Finding the share of Li replaced by K that gives LiBr (rock salt) the wanted density

We seek the share of Li replaced by K at which LiBr (rock salt) attains a density of 3.1 g/cm³ to within 0.1 g/cm³, determining it through r2SCAN calculations in VASP. In practice this question can only be addressed at 0, 25, 50, 75 and 100 %, since these are the only settings at which runs are possible.

A calculation at 75 % provides the starting value of 2.8 g/cm³. This value is too low, and since a single run cannot show which direction to take, a second run is made at 50 %, giving 2.9 g/cm³. The last step did not go far enough, so the search advances to 25 %, obtaining 3.1 g/cm³. Since this meets the target of 3.1 g/cm³ within the tolerance, the search ended here, having required three runs in all.